Search over biaxial strain in the (001) plane for the band gap of MgZn2CdS4 (I-42m)

Search over biaxial strain in the (001) plane for MgZn2CdS4 (I-42m). Goal: band gap = 2.549 eV within 0.006 eV. Runs: r2SCAN, VASP 6.6.1. Runs are available only at 0, +0.75, +1.5 and +2.25 %.

First run at 0 % gives 2.623 eV.
Result of the first run is above the target. That run already sat at the limit of the range, so the search can only move one way. +0.75 % gives 2.603 eV.
Estimate by straight line: +2.78 %. Next run at +2.25 %: 2.501 eV.
From a linear fit to the last two runs, target near +1.54 %. Closest setting +1.5 % gives 2.551 eV.
This is within the tolerance around the target of 2.549 eV, so the search ends here after four runs.